## Finding the pressure that gives CaIrS2O (Cmcm) a target volume per atom

The goal is the pressure that brings the volume per atom of CaIrS2O (Cmcm) to 15.100 Å³, within 0.070 Å³. We calculate with MACE-MPA-0+D3(BJ) in MACE. Runs exist only at the following settings: 0, 2.5, 5, 7.5 and 10 GPa.

At 0 GPa, the first calculation yields 16.005 Å³. The value so far is too high. Since pressure lowers the volume per atom, the search moves to 2.5 GPa, which gives 15.527 Å³. A straight line through the two latest runs hits the target at roughly 4.7 GPa. At 5 GPa, the nearest available setting, the result is 15.086 Å³. This value falls within the tolerance of the target, so the search ends here after three runs.